### Selection by elastic constant C13 among crystals with the wurtzite structure

Target: an elastic constant C13 of 57.1 GPa within 1.0 GPa, among 8 crystals with the wurtzite structure. Each candidate is calculated in turn with PBE+D3(BJ) in GPAW 26.7.0.

Earlier calculations give the following values of formation energy for the candidates:

\begin{tabular}{lr}
\hline
candidate & formation energy (eV/atom) \\
\hline
CuI & -0.2820 \\
ZnO & -1.4294 \\
CdS & -0.6997 \\
CuBr & -0.3155 \\
CuCl & -0.3960 \\
ZnSe & -0.6539 \\
CdTe & -0.3491 \\
BN & -1.2617 \\
\hline
\end{tabular}

Among crystals with the wurtzite structure, those with a higher formation energy have mostly had a lower elastic constant C13 in earlier results, and the choice of candidates follows this.

Starting with CuI gives 32.4 GPa. Too low. Next is CdS, whose formation energy is lower at -0.6997 eV/atom, giving 44.5 GPa. A linear estimate from the last two results places the target near a formation energy of -1.1347 eV/atom. The closest remaining candidate is BN, at -1.2617 eV/atom, giving 56.5 GPa. This crystal meets the target 57.1 GPa within the tolerance and ends the search after three runs.